Selecting from crystals that contain zirconium by Young's modulus

Given 10 crystals that contain zirconium, we look for one whose Young's modulus equals 182 GPa within 10 GPa, calculating candidates one by one with PET-OMAD-S in UPET 0.3.1.

Earlier calculations give the following values of mean nearest-neighbour distance for the candidates.

\begin{tabular}{lrr}
\hline
candidate & structure & mean nearest-neighbour distance (Å) \\
\hline
Zr3CN & R3c & 2.2648 \\
ZrHf3Ni4Sn4 & P-43m & 2.6168 \\
ZrPt2Si2 & I4/mmm & 2.4714 \\
Zr2Ge2SeS & P4mm & 2.6763 \\
ZrAlNi2 & Heusler & 2.6217 \\
Zr3VC4 & Cmmm & 2.2268 \\
ZrSn3S8 & R-3m & 2.5693 \\
Zr2HfN3 & Immm & 2.2482 \\
Zr2HfN3 & Cm & 2.2502 \\
Zr2Al3Ga3 & P-4m2 & 2.8587 \\
\hline
\end{tabular}

Among crystals that contain zirconium, a larger mean nearest-neighbour distance mostly goes with a lower Young's modulus, according to earlier results. The search uses this rule.

The first candidate is Zr2Al3Ga3. Its Young's modulus comes out as 131 GPa.

The result falls short of the target. We therefore choose Zr2Ge2SeS, whose mean nearest-neighbour distance is smaller (2.6763 Å), and obtain 172 GPa.

The condition is satisfied, and the search is complete after two runs.